A target surface energy: choosing among films with (10-10) faces

The task: among 14 films with (10-10) faces, find one with a surface energy of 1.740 J/m², within 0.100 J/m². Each candidate takes a PBEsol calculation in Quantum ESPRESSO 7.5, run one after another. Earlier calculations give the mean nearest-neighbour distance of each candidate:

| candidate | crystal structure | film | mean nearest-neighbour distance (Å) |
|---|---|---|---|
| HfTa2C3(10-10) | P-3m1 | 8.3 Å | 2.0820 |
| ZrCdN2(10-10) | R-3m | 5.7 Å | 2.0300 |
| HgS(10-10) | wurtzite | 10.8 Å | 2.4842 |
| Hf2S(10-10) | P6_3/mmc | 5.8 Å | 2.5105 |
| VMoC2(10-10) | R-3m | 5.2 Å | 1.9424 |
| ZnO(10-10) | wurtzite | 11.2 Å | 1.9182 |
| NbMnP2(10-10) | P-3m1 | 5.6 Å | 2.3568 |
| CsC8(10-10) | P6/mmm | 12.9 Å | 1.6237 |
| LiCdCu2(10-10) | P6_3/mmc | 11.0 Å | 2.4724 |
| Mg2ZnO3(10-10) | P-3m1 | 10.4 Å | 1.9884 |
| ZrV2N3(10-10) | P-3m1 | 5.2 Å | 1.8991 |
| MnSe(10-10) | NiAs type | 9.8 Å | 2.5801 |
| HfTiN2(10-10) | P-3m1 | 3.6 Å | 2.0263 |
| LiC6(10-10) | P6/mmm | 3.7 Å | 1.4652 |

Earlier results for films with (10-10) faces show that those with a larger mean nearest-neighbour distance mostly have a lower surface energy. We use this to guide the choice.

Candidate one is HfTiN2(10-10), and its surface energy is 2.979 J/m². To come down, we choose LiCdCu2(10-10), whose mean nearest-neighbour distance is larger, at 2.4724 Å. Its result is 1.346 J/m². A linear estimate from the last two results points to a mean nearest-neighbour distance near 2.3648 Å. The closest remaining candidate is NbMnP2(10-10), at 2.3568 Å, which gives 1.771 J/m². That is close enough to the target of 1.740 J/m², so this crystal is the answer.